The search concerns which of 10 crystals that contain oxygen has a Young's modulus of 67.1 GPa to within 9.0 GPa. Candidates are evaluated one by one using PBEsol in Quantum ESPRESSO.

For each candidate, the formation energy obtained in earlier calculations is summarised in the table below.

| candidate | structure | formation energy (eV/atom) |
|---|---|---|
| CaZn3O4 | P-43m | -1.788 |
| CsLaMoO5 | P4/nmm | -2.626 |
| SrTi2PbO6 | Fm-3m | -2.831 |
| ScAl2InO6 | P-3m1 | -2.858 |
| LiIO3 | P6_3 | -1.084 |
| BaRuO3 | cubic perovskite | -1.851 |
| CsNbO3 | P4mm | -2.541 |
| MgZn2O3 | P3m1 | -1.862 |
| ScAl3O6 | R3 | -3.196 |
| Rb3VO8 | I-42m | -1.369 |

Candidates are selected on the basis that, for crystals that contain oxygen, earlier results mostly link a higher formation energy with a lower Young's modulus.

1. BaRuO3 is calculated first and gives 231.4 GPa.
2. Since this result is too high, a crystal with a higher formation energy is selected next: LiIO3, with -1.084 eV/atom, which gives 66.2 GPa.

The target of 67.1 GPa is thus met by this crystal, and no further candidates were examined.